**Which of the crystals that contain lead has the wanted formation energy**

The aim is to find, among 12 crystals that contain lead, one with a formation energy of -2.03 eV/atom (tolerance 0.10 eV/atom). Each candidate is calculated in turn with MACE-MPA-0 in MACE 0.3.16.

Each candidate already has a calculated volume per atom from earlier work. These are the values:

| candidate | structure | volume per atom (Å³) |
|---|---|---|
| Ta2PbO6 | R3 | 14.041 |
| CaZr3Pb2O9 | Amm2 | 15.101 |
| CoPb | P6/mmm | 18.896 |
| Pt4GePb | P-6m2 | 17.253 |
| ZnSiPb | P6_3/mmc | 22.251 |
| Pb2B2O5 | P-1 | 15.150 |
| Cd2Pb2SeS3 | P3m1 | 31.436 |
| SnPb3O4 | I4mm | 22.042 |
| Pb8Se5S3 | Pmm2 | 29.135 |
| SnPb4TeSe4 | R3m | 30.705 |
| CaHfTiPbO6 | P-42_1m | 12.847 |
| PbBiO2 | P6_3/mmc | 20.282 |

The choice is guided by earlier results for crystals that contain lead, where a larger volume per atom mostly came with a higher formation energy.

I started with CaZr3Pb2O9. Result: -2.82 eV/atom.

That is below target. Next is CoPb, with a larger volume per atom of 18.896 Å³. Result: 0.33 eV/atom.

From a straight-line estimate the target should lie at a volume per atom of about 16.053 Å³. Next is Pb2B2O5 (15.150 Å³), giving -2.05 eV/atom.

That is close enough to -2.03 eV/atom to be within the tolerance, so this crystal is the one sought.